This brief looks for the pressure at which Hf2TiO6 (I4/mmm) has a density of 9.279 g/cm³, to within 0.020 g/cm³. The calculations use PET-OMAD-S and are run with UPET 0.3.1. For reference, the available settings are 0, 4, 8 and 12 GPa, and no others.

We begin at 0 GPa, which gives 9.124 g/cm³.

The current value is too low. From physics, pressure raises the density, so the search steps to 4 GPa. This gives 9.267 g/cm³.

The result meets the target within the tolerance, which ends the search after two runs.